# Determination of the biaxial strain in the (001) plane that gives FeSbAs (Pmn2_1) a specified strain normal to the plane

The search concerns FeSbAs (Pmn2_1) and asks which biaxial strain in the (001) plane brings its strain normal to the plane to -0.198 %, within 0.040 %. The answer is obtained from PET-OMAD-S calculations in UPET. Calculations are available only at -1, -0.5, +0.5 and +1 %.

A first calculation at +1 % yields -0.383 %. So far the result is too low. It is known that a crystal that is stretched in a plane usually gets thinner across it. The search therefore moves to +0.5 %, and the result there is -0.192 %. The value is thus close enough to the target of -0.198 %, and the search concludes. If interpolated between the runs, a value of exactly -0.198 % is obtained at approximately +0.516 %.